For Mg3CdO4 (Pm-3m), I want the biaxial strain in the (001) plane that puts the in-plane stress at -2.772 GPa, within 0.500 GPa. The runs use PET-OMat-S in UPET 0.3.1. I could only run the calculations at -2, -1, +1 and +2 %.

My first run is at +1 % and yields 2.253 GPa.

So far the result is too high, and more stretching needs more tensile stress. I therefore tried -1 % next and got -2.590 GPa.

This is within the tolerance, so I stopped after two runs.